### Search over biaxial strain in the (001) plane for a chosen volume per atom of CaMgSi2O6 (C2/c)

The volume per atom of CaMgSi2O6 (C2/c) depends on the biaxial strain in the (001) plane, and LDA runs in VASP are used to find where it reaches 10.314 Å³, within 0.030 Å³. Only the settings -2, -1, 0, +1 and +2 % are supported for runs.

A first calculation at 0 % gives 10.641 Å³.
The current value is too high. Since stretching a crystal usually gives it more volume, the next run uses -1 %, which gives 10.479 Å³.
The last two runs define a straight line that meets the target at about -2.0 %. The nearest possible setting, -2 %, yields 10.321 Å³.
With this result inside the tolerance, the workflow finishes after three runs.